**Biaxial strain in the (001) plane required for a target minimum direct gap in TaNbAl2O8 (Cm)**

Calculations with PBE in VASP determine the biaxial strain in the (001) plane at which the minimum direct gap of TaNbAl2O8 (Cm) comes to 3.907 eV, within 0.007 eV. The available settings are limited to -1.5, -0.75, 0, +0.75 and +1.5 %.

At +1.5 %, the first result is 3.773 eV. Run one, at the end of the available range, fell short of the target. This left settings on a single side only. The next choice was 0 %, with a result of 3.844 eV. A linear estimate from the last two results puts the target near -1.33 %. The closest setting is -1.5 %, which gives 3.904 eV. This meets the target of 3.907 eV within the tolerance, and the search stops after three runs.

The runs described above are collected below in chronological order.

| strain (%) | minimum direct gap (eV) |
|---|---|
| 1.5 | 3.773 |
| 0 | 3.844 |
| -1.5 | 3.904 |